At what strain along [110] under uniaxial stress does the minimum direct gap of ZrHfTi2O8 (P422) come to 3.34 eV, within a tolerance of 0.01 eV? Calculations with SCAN in VASP are used to find out. Before these calculations, each structure was relaxed with r2SCAN. Calculations for this entry are available only at -4.5, -3, -1.5 and 0 %.

At 0 %, the starting point, the calculation yields 3.45 eV. Too high at the extreme setting, so the next run moves inward. At -1.5 % the result is 3.39 eV. By a linear estimate from the last two runs, the target should lie near -2.8 %. Using the closest available setting, -3 %, gives 3.34 eV. The value is close enough to the target of 3.34 eV, which ends the search after three runs.